Using SIESTA at the LDA level, we search for the strain along [100] under uniaxial stress at which Ga2In2SbP3 (Amm2) attains a mean nearest-neighbour distance of 2.443 Å, to within 0.001 Å. The settings considered here are limited to -2.4, -1.6, -0.8 and 0 %.

At 0 %, the first run returns 2.452 Å. The result to date is too high. It is established that stretching a crystal usually moves its atoms apart, so the search continues with -0.8 %, for which a value of 2.448 Å is obtained. From a linear estimate through the last two points, the target should lie at roughly -1.80 %. At -1.6 %, the closest available setting, we obtain 2.443 Å. The target is reproduced within the tolerance, and the search terminates at this point.